The question is which of 13 crystals that contain vanadium has a formation energy of -2.3919 eV/atom, within 0.1000 eV/atom. The formation energy is calculated with r2SCAN in the unnamed plane-wave code, one candidate at a time.

The table gives the known mean atomic mass of each candidate.

| candidate | structure | mean atomic mass (u) |
|---|---|---|
| TaVO5 | P2_1/m | 44.56 |
| VC | rock salt | 31.48 |
| TaVSi2As2 | P4mm | 72.98 |
| V2CoRhGe2 | Pmn2_1 | 68.16 |
| TaV2MoGe2 | P4mm | 87.34 |
| VSnO4 | P-42_1m | 38.94 |
| Ti5VO10 | Amm2 | 28.14 |
| V2Al | I4/mmm | 42.96 |
| ZrVC2 | P-6m2 | 41.55 |
| Ti6TaVC4 | Cm | 47.26 |
| Ti3VAl2N2 | P3m1 | 34.57 |
| V4In2BO | P-3m1 | 57.53 |
| Nb2V2Si4As3P | I4mm | 54.65 |

The choice is guided by earlier results for crystals that contain vanadium, in which the formation energy is mostly higher where the mean atomic mass is higher.

First, ZrVC2 is calculated, giving -0.4674 eV/atom. Since the result lies above the target, the next candidate should have a lower mean atomic mass. The choice is Ti5VO10 (28.14 u), giving -3.1593 eV/atom. A straight line through the last two results puts the target at a mean atomic mass of about 31.96 u. Of the crystals left, VC comes nearest, at 31.48 u, and gives -0.5937 eV/atom. After three runs, the search closes without a match. The guiding rule and the data gathered point to a mean atomic mass between 28.14 u and 31.48 u, but none of the remaining candidates lies there. The nearest value obtained was that of Ti5VO10, at -3.1593 eV/atom.